I have 13 films that contain iron to choose from and want one with a net spin moment per atom of 0.977 μB, within 0.070 μB. The net spin moment per atom is calculated with r2SCAN in VASP, candidate by candidate. For the structures themselves I relied on a prior relaxation with PBEsol. The table shows the density of states near the Fermi level of the candidates, taken from earlier calculations.

```
candidate         crystal structure                    film  DOS within 0.2 eV of the Fermi level (states/eV per atom)
GaFe3(0001)                P6_3/mmc                   6.2 Å                                                        0.8
FeB(001)                          –  8 Å, Fe at the surface                                                        0.4
FeNi2Pt(110)                   Pmmm                   4.2 Å                                                        0.8
Fe3NiB4(001)                      –  8 Å, Ni at the surface                                                        0.4
Fe2MoB4(001)                   Immm                   6.3 Å                                                        0.3
Fe2Co2NiPt(010)                Amm2                   7.3 Å                                                        0.7
Fe3Pt(111)               Cu3Au type                   6.4 Å                                                        1.1
Fe5Si2Ge3(10-10)                  –  7 Å, Si at the surface                                                        0.5
FeNiPt(11-20)                  P3m1                   5.3 Å                                                        0.8
Fe3Co2(010)                    Fmmm                   5.9 Å                                                        0.7
Mn2FeNi(110)                 P4/mmm                   8.0 Å                                                        0.7
Fe2Ni(110)                     Cmme                   3.5 Å                                                        0.6
Fe5Ni2(100)                    C2/m                   4.1 Å                                                        0.9
```

Within films that contain iron, the earlier data show that a higher density of states near the Fermi level usually means a larger net spin moment per atom. This guides which crystal I look at next.

My first calculation is for GaFe3(0001), and it gives 1.915 μB.

Since the value is too high, I choose a crystal with a lower density of states near the Fermi level, namely Fe5Si2Ge3(10-10) at 0.5 states/eV per atom. Its result is 1.002 μB.

This crystal meets the requirement, so no further candidates need to be checked.